Adjusting strain along [001] under uniaxial stress to reach a target density for ScInN2 (P4/mmm)

The aim here is to find the strain along [001] under uniaxial stress for which ScInN2 (P4/mmm) has a density of 6.489 g/cm³, to within 0.005 g/cm³. Calculations were carried out with the unnamed code at the PBEsol level. Runs are available at 0, +1, +2 and +3 % and at no other settings.

Starting at +1 %, we obtain 6.518 g/cm³. Because stretching a crystal usually lowers its density, a result that is too high points towards +3 %. The calculation at that setting gives 6.454 g/cm³. The last two values, joined by a straight line, point to about +1.9 %. Since +2 % is the closest available setting, it was used next and gives 6.487 g/cm³. This meets the target within the tolerance, and the search is therefore complete.